### A target effective electron mass among crystals that contain mercury

Which of 9 crystals that contain mercury has an effective electron mass of 0.19 mₑ, within 0.02 mₑ? We compute the effective electron mass one candidate at a time with PBE+D3(BJ) in VASP 6.6.1.

Each candidate's band gap, from earlier calculations:

```
candidate  structure  band gap (eV)
Hg2TeO3         Pma2            1.9
CdHgI4          C2/m            1.1
HgIBr          P-4m2            0.9
HgICl          P-4m2            0.7
Hg3B2O6         R-3c            2.5
HgIF           P-4m2            0.5
ZnHgS2          P3m1            0.4
MgHgCl4        P-4m2            2.4
ZnHgCl4        P-4m2            2.3
```

Earlier results for crystals that contain mercury show that those with a larger band gap mostly have a larger effective electron mass, which guides the choice.

The search begins with HgIF, at 0.14 mₑ. Too low. Next is HgICl, with the larger band gap of 0.7 eV, giving 0.19 mₑ. The target, 0.19 mₑ, is met within tolerance, so the search ends with this crystal after two runs.